Calculations at the SevenNet-l3i5 level in SevenNet 0.13.0 are used here to find, one by one, which of 12 crystals of space group P-3m1 has a mean nearest-neighbour distance of 2.76 Å, within 0.02 Å. For all candidates the mean atomic mass is known in advance, as the table shows.

| candidate | mean atomic mass (u) |
|---|---|
| TiTa2C3 | 74 |
| Ba3Nb2PbO9 | 63 |
| MnFeTe2 | 91 |
| Sc2O3 | 28 |
| Ta2Nb4C3 | 86 |
| TaMoC2 | 75 |
| CaMg2N2 | 23 |
| HfTi2N3 | 53 |
| Sc2BN3 | 24 |
| Gd2CF2 | 73 |
| ScGa2InO6 | 40 |
| La2SeO2 | 78 |

For crystals of space group P-3m1, earlier results indicate that mean nearest-neighbour distance is mostly larger where mean atomic mass is higher. The search uses this to pick candidates. The first candidate is La2SeO2, with a mean nearest-neighbour distance of 2.56 Å. The value lies below the target. A candidate with a higher mean atomic mass is needed. MnFeTe2, at 91 u, gives 2.76 Å. With this result the crystal that was looked for has been found.